At which strain along [1-100] under uniaxial stress does the uniaxial stress of HfTaVS6 (P3m1) come to 1.412 GPa, within 0.300 GPa? This was determined from PBE+D3(BJ) calculations in VASP 6.6.1. The available settings are limited to -2, -1, +1 and +2 %.

Starting at -2 %, the result is -2.890 GPa. The value so far is too low. Since more stretching needs more tensile stress, the next run uses +1 %, which gives 1.362 GPa. The result is close enough to the target of 1.412 GPa, and two runs were needed in total.